**Finding the strain along [001] under uniaxial stress at which WMo2N3 (C2/m) reaches a chosen density**

We want to find the strain along [001] under uniaxial stress at which WMo2N3 (C2/m) has a density of 11.627 g/cm³, within 0.010 g/cm³. The runs are done with PBEsol, using the unnamed code. The calculations are limited to a fixed set of settings, namely -2.4, -1.2, 0, +1.2 and +2.4 %, and no values in between are available.

A first run at 0 % yields 11.758 g/cm³.
The value so far is too high. Since stretching a crystal usually lowers its density, the next setting should lie on the side this indicates, and so we take +1.2 %, which gives 11.696 g/cm³.
The straight line through the two most recent results crosses the target close to +2.5 %. So we run at +2.4 %, the nearest setting, and get 11.629 g/cm³.
With this the target of 11.627 g/cm³ is reached within the tolerance, and the search ends after three runs.

For reference, all of these runs are collected here in the order they were carried out.

| strain (%) | density (g/cm³) |
|---|---|
| 0 | 11.758 |
| 1.2 | 11.696 |
| 2.4 | 11.629 |